To find a crystal among 12 crystals of space group P3m1 that contain nitrogen with a density of states near the Fermi level of 0.12 states/eV per atom, within 0.02 states/eV per atom, the candidates were calculated one by one with PBEsol, using the unnamed plane-wave code.

Earlier calculations had provided the volume per atom for every candidate. These values are given in the following table.

```
candidate  volume per atom (Å³)
NbAlCN                   12.412
Ti3AlN4                  11.540
TaNbN                    13.317
AlGa3As3N                19.768
TiRu2MoN4                 9.799
TaAlCN                   12.405
In3PN2                   18.420
ZrMoN                    13.786
ZrNbN                    14.565
ZrHf2TaN4                11.222
Ta3VCN3                  10.266
ZrNb2VN4                 10.239
```

For crystals of space group P3m1 that contain nitrogen, a larger volume per atom had mostly coincided with a lower density of states near the Fermi level in earlier results, so candidates were selected with this in mind.

The first candidate was TaAlCN, whose density of states near the Fermi level came out as 0.49 states/eV per atom. The result was too high. A candidate with a larger volume per atom was therefore chosen, In3PN2 at 18.420 Å³, and it gave 0.12 states/eV per atom. This crystal therefore matched the target of 0.12 states/eV per atom, and the search was complete after two runs.